### Search over pressure for a given lattice parameter c in ZnCdO2 (P4/mmm)

For ZnCdO2 (P4/mmm), the pressure that gives a lattice parameter c of 4.49 Å, within 0.01 Å, is sought here with PBEsol in VASP. The accessible settings are limited to 0, 3, 6 and 12 GPa, and no intermediate values can be run.

The first run, at 0 GPa, gives 4.52 Å. Because pressure usually shortens the lattice parameters, a value that is too high indicates which side to search next. The choice is 6 GPa, giving 4.47 Å.

Drawing a straight line through the last two results points to about 3.6 GPa. At 3 GPa, the nearest setting available, the result is 4.49 Å. Here the result falls within the tolerance, which concludes the search.